Target: a density of 9.05 g/cm³ for TaMnB4 (R3m), within 0.03 g/cm³. Setting varied: biaxial strain in the (0001) plane. Method: PBEsol in GPAW 26.7.0. Values are available at -2, -1, 0, +1 and +2 %. Other settings have no entries.

At 0 %, the first run gives 8.91 g/cm³. The last value was too low. It is known that stretching a crystal usually lowers its density. The next run therefore uses −1 %, and the result is 9.05 g/cm³. This matches the target of 9.05 g/cm³ within the tolerance. The search stops after two runs.